Task: find which of 9 crystals that contain tellurium has a band gap of 2.681 eV within 0.090 eV, calculating the band gap with SCAN in VASP for one candidate at a time. Known mean atomic mass of each candidate:

```
candidate    structure  mean atomic mass (u)
K3NaTe2O6          P-3                    41
Cd2TeS            P3m1                    96
BeTe          wurtzite                    68
Cd4TeS3          P-43m                    84
TaNbTe8           P422                   129
CdTe       zinc blende                   120
NaMgCuTe2        P-4m2                    73
ZnPbTe2          P-4m2                   132
In2Te3            Imm2                   122
```

Guide: for crystals that contain tellurium, earlier results show a smaller band gap mostly where the mean atomic mass is higher.

1. For NaMgCuTe2, tried first, the band gap comes out at 1.434 eV.
2. Below the target, so a lower mean atomic mass is needed: K3NaTe2O6, at 41 u, gives 3.853 eV.
3. Too high, hence BeTe, with mean atomic mass 68 u, which is higher. It gives 2.466 eV.

The search closes without a find. Between 41 u and 68 u, where the results and the guiding rule put the mean atomic mass of the wanted crystal, there is no untried candidate. Of all results, the one for BeTe came closest, at 2.466 eV.